Finding the biaxial strain in the (0001) plane that gives Mg3ZnO4 (R-3m) a target band gap

The aim is to find the biaxial strain in the (0001) plane that brings the band gap of Mg3ZnO4 (R-3m) to 3.899 eV, within 0.010 eV. Each run is an r2SCAN calculation in VASP 6.6.1. Before these calculations, all structures were relaxed with PBE. For reference, the available settings are -3, -2, -1 and 0 %, and no others.

The search starts at 0 %, with a result of 3.833 eV.

Since the first run already used the outermost setting and fell short, only one side of the range is left to try. With -1 %, the value comes out at 3.906 eV.

That is close enough to the target of 3.899 eV, and the search stops here.

Between the runs made, 3.899 eV is reached at about -0.90 %, according to an interpolation.